Target: a mean nearest-neighbour distance of 2.4808 Å for TaNbGaCo3 (P-6m2), within 0.0010 Å. The setting varied is strain along [0001] under uniaxial stress, and each run is carried out with PBE in GPAW 26.7.0. Calculations can be carried out only at -2.4, -1.6, -0.8 and 0 %, so any answer is restricted to these settings.

We start at −1.6 %, which gives 2.4871 Å. Because stretching a crystal usually moves its atoms apart and the current value is too high, the workflow selects −2.4 % as the next setting. It returns 2.4810 Å. This lies within the tolerance, so the search ends.